# Biaxial strain in the (0001) plane needed for SrCd2As2 (P-3m1) to reach a target mean nearest-neighbour distance

Calculations with PBEsol in VASP 6.6.1 were run to find the biaxial strain in the (0001) plane that brought the mean nearest-neighbour distance of SrCd2As2 (P-3m1) to 2.779 Å within 0.004 Å. Only the settings -2.4, -1.2, 0, +1.2 and +2.4 % were available for runs.

At 0 %, the initial run yielded 2.797 Å. Because stretching a crystal usually moves its atoms apart, and because the value so far was too high, the search continued with -1.2 %. This run gave 2.776 Å. The tolerance was met, and the search ended here. An interpolation between the runs put exactly 2.779 Å at approximately -1.03 %.